I searched for the strain along [001] under uniaxial stress that gives C (diamond) a mean nearest-neighbour distance of 1.553 Å, accepting a deviation of 0.001 Å. All runs used non-SCC DFTB with DFTB+. Calculations can only be run at the following settings: -1, 0, +1 and +2 %.

At 0 %, the calculation gives 1.545 Å. At this point the result is too low. It is known that stretching a crystal usually moves its atoms apart, so the search moves to +1 %. This gives 1.549 Å. Linearly, the target would be reached at about +2.0 %. The nearest setting available is +2 %, and it yields 1.553 Å. This lies within the tolerance, so the search ends here.

Below is a summary of every run mentioned above, listed in the order in which it was made.

\begin{tabular}{lr}
\hline
strain (\%) & mean nearest-neighbour distance (Å) \\
\hline
0 & 1.545 \\
1 & 1.549 \\
2 & 1.553 \\
\hline
\end{tabular}